The question is at which pressure the bulk modulus of RuSe2 (Pa-3) comes to 175 GPa, within 1 GPa. It is settled by PBEsol calculations run in VASP 6.6.1. We can run at 0, 1.5, 3, 4.5 and 6 GPa, nothing in between.

A first calculation at 0 GPa yields 161 GPa. First run at an end of the range: too low. Remaining settings all lie on one side, and 1.5 GPa is next, with 169 GPa. Drawing a straight line through the last two results puts the target near 2.6 GPa. Next run at 3 GPa, the nearest available, gives 176 GPa. The search ends with this run, as the result lies within the tolerance.